# Finding a given volume per atom among crystals that contain rubidium

Which of 11 crystals that contain rubidium comes to a volume per atom of 25.922 Å³, give or take 0.800 Å³? To find out, PET-OMat-S calculations in UPET 0.3.1 are run for one candidate at a time.

Already known for all of them, the mean atomic mass is shown in the following table.

\begin{tabular}{lr}
\hline
candidate & mean atomic mass (u) \\
\hline
RbMnTe2 (I-4m2) & 98.90 \\
Rb2ScAgBr6 (Fm-3m) & 80.32 \\
Rb2WO4 (spinel) & 59.82 \\
Rb2Sr2I3Cl3 (Pmmm) & 83.32 \\
Rb2CaSnBrCl5 (Amm2) & 58.69 \\
Rb2TaCl6 (Fm-3m) & 62.73 \\
RbBiTe2 (R-3m) & 137.41 \\
CsRbSn2I6 (P4/mmm) & 121.72 \\
RbAgO (I4/mmm) & 69.78 \\
Rb4MoS4 (P-43m) & 62.90 \\
Rb2Se5 (P2\_12\_12\_1) & 80.83 \\
\hline
\end{tabular}

Within crystals that contain rubidium, previous results suggest that a higher mean atomic mass usually comes with a larger volume per atom, so the mean atomic mass serves as a guide.

1. The first candidate is RbMnTe2, with a calculated volume per atom of 35.283 Å³.
2. As the result is too high, the search moves to a lower mean atomic mass and takes RbAgO (69.78 u), which comes out at 25.536 Å³.

This meets the target of 25.922 Å³ within the tolerance, so this crystal is the match, after two runs.